Among 13 crystals that contain lead, a crystal is sought whose band gap equals 2.27 eV to within 0.10 eV. Candidates are calculated one after the other with PBEsol in ABINIT. The table below gives, for each candidate, the formation energy from earlier calculations.

```
candidate,structure,formation energy (eV/atom)
SnPb7,P3m1,0.301
SiSnPbC,P3m1,0.631
Li2Ta2PbO7,I4/mmm,-2.506
PbSe,rock salt,-0.538
Sr2TiPbO6,P4mm,-2.436
SiPb,zinc blende,0.464
SiSn2Pb,R3m,0.230
Be2PbP2,P-3m1,-0.133
HfTiPb2O6,Amm2,-2.486
GePb2Se3,P-3m1,-0.416
CsPbF3,cubic perovskite,-2.525
TiSnPb2O6,I4mm,-1.898
LiRePb2O6,Fm-3m,-1.555
```

The choice is guided by earlier results for crystals that contain lead, in which those with a higher formation energy mostly have a smaller band gap. The search begins with SiSn2Pb, which gives 0.00 eV. Since the value is too low, a candidate with a lower formation energy follows, namely Sr2TiPbO6 with −2.436 eV/atom. The calculation gives 0.76 eV. The result lies below the target. Moving to a lower formation energy, the next candidate is CsPbF3, at −2.525 eV/atom, and it gives 2.62 eV. With the value too high, HfTiPb2O6 is chosen next for its higher formation energy of −2.486 eV/atom. Its result is 2.26 eV. The search is complete, since this crystal meets the target, 2.27 eV.